A search through crystals that contain arsenic for a given maximum zone-centre phonon frequency without LO shift

Among 11 crystals that contain arsenic, the search looks for one whose maximum zone-centre phonon frequency without LO shift comes to 328.19 cm⁻¹, give or take 7.00 cm⁻¹, calculating candidates one by one with GFN1-xTB in tblite 0.8.0. The table below gathers the mean nearest-neighbour distance of each candidate, taken from earlier calculations.

```json
[
  {"candidate": "AlGa4SbAs4", "structure": "R3m", "mean nearest-neighbour distance (Å)": 2.4868},
  {"candidate": "Al4GaAsP4", "structure": "R3m", "mean nearest-neighbour distance (Å)": 2.3985},
  {"candidate": "InAs", "structure": "zinc blende", "mean nearest-neighbour distance (Å)": 2.6347},
  {"candidate": "AlIn4AsP4", "structure": "Imm2", "mean nearest-neighbour distance (Å)": 2.5248},
  {"candidate": "Al6GaAs6P", "structure": "Imm2", "mean nearest-neighbour distance (Å)": 2.4124},
  {"candidate": "Ga4SbAsP4", "structure": "R3m", "mean nearest-neighbour distance (Å)": 2.4508},
  {"candidate": "Ga4SbAs3", "structure": "Pmm2", "mean nearest-neighbour distance (Å)": 2.5177},
  {"candidate": "Al3In3AsP5", "structure": "P3m1", "mean nearest-neighbour distance (Å)": 2.4593},
  {"candidate": "Ga4AsP3", "structure": "P-4m2", "mean nearest-neighbour distance (Å)": 2.4505},
  {"candidate": "Al5AsP4", "structure": "Imm2", "mean nearest-neighbour distance (Å)": 2.3917},
  {"candidate": "Al2In5As3P4", "structure": "R3m", "mean nearest-neighbour distance (Å)": 2.5110}
]
```

The choice is guided by a trend seen in earlier results for crystals that contain arsenic: those with a larger mean nearest-neighbour distance mostly have a lower maximum zone-centre phonon frequency without LO shift.

The calculation begins with Al4GaAsP4 and returns 424.12 cm⁻¹. Since the value is above the target, the search moves to a crystal with a larger mean nearest-neighbour distance, namely AlGa4SbAs4 (2.4868 Å), which gives 323.41 cm⁻¹. The result sits close enough to the target to settle the matter, and the search ends with this crystal after two runs.